### The maximum zone-centre phonon frequency without LO shift of crystals that contain zinc and a search for a target value

We have 9 crystals that contain zinc to choose from. We want one with a maximum zone-centre phonon frequency without LO shift of 168.51 cm⁻¹, give or take 20.00 cm⁻¹. Each candidate is calculated in turn with MACE-MPA-0 in MACE 0.3.16.

First, the mean nearest-neighbour distance of every candidate. Earlier calculations give these values:

```
candidate,structure,mean nearest-neighbour distance (Å)
ZnSnN2,R3m,2.07
Zn5CdSeS5,P3m1,2.38
Zn4AlInO7,P6_3/mmc,1.98
Ba2ZnBiAs,Ima2,2.98
Mg5Zn3Se8,R3m,2.72
Zn5TeSe2S2,R3m,2.44
ZnCdSeS,P3m1,2.48
ZnCuN,half-Heusler,2.23
Mn2ZnFeC,P4/mmm,2.07
```

To choose, we use what earlier results show for crystals that contain zinc. Those with a larger mean nearest-neighbour distance mostly have a lower maximum zone-centre phonon frequency without LO shift. First candidate: ZnCdSeS. Its maximum zone-centre phonon frequency without LO shift is 255.25 cm⁻¹. Too high. The next candidate should have a larger mean nearest-neighbour distance. We choose Mg5Zn3Se8, whose mean nearest-neighbour distance is 2.72 Å, and get 327.75 cm⁻¹. The result for Mg5Zn3Se8 moved away from the target. That goes against the rule of thumb. So the mean nearest-neighbour distance is not all that counts. The search goes on. We are above the target. So we look for a larger mean nearest-neighbour distance. Ba2ZnBiAs, at 2.98 Å, gives 155.72 cm⁻¹. The search is over after three runs: this crystal is the one we were looking for.